The question is which strain along [100] under uniaxial stress brings the transverse strain of AlGaIn2N4 (Cm) to 0.535 %, within 0.050 %. Each run uses PET-OMat-S in UPET. Runs can be made at -2, -1, +1 and +2 % and at no other settings.

At +1 %, the result is -0.262 %. Because a crystal that is stretched in one direction usually shrinks across it, a value that is too low points to -2 %. That setting gives 0.525 %. The result lies within tolerance, and the search is complete after two runs.